This memo describes a search among 12 crystals that contain oxygen for one with a density of 6.4 g/cm³, within 0.2 g/cm³. Candidates are calculated one by one with MACE-MPA-0 in MACE. The mean atomic masses of the candidates are known beforehand and are tabulated below.

```
candidate         mean atomic mass (u)
Zn5CoO6 (Cm)                     40.15
KLaTa2O6 (Fm-3m)                 63.59
KScZr2O6 (Amm2)                  36.25
ZrSi3O8 (C2/m)                   25.29
YCuSeO (R3m)                     61.86
CuAgH2O2 (P-4m2)                 34.24
Ba2HfTiO6 (P4mm)                 59.70
ZrSi3O8 (C222)                   25.29
ZnSnO3 (Pnma)                    46.42
CrAgO2 (R-3m)                    47.97
LiTaO3 (R3)                      47.18
LuScTa2O8 (I-4)                  59.15
```

Within crystals that contain oxygen, earlier results show a higher density for most of those with a higher mean atomic mass. This serves as a guide in choosing among the candidates. Starting with Zn5CoO6, the calculation yields a density of 5.4 g/cm³. To raise the result, the next crystal has a higher mean atomic mass: CrAgO2, at 47.97 u. Its calculation gives 6.3 g/cm³. The search is therefore complete, with this crystal as the result after two runs.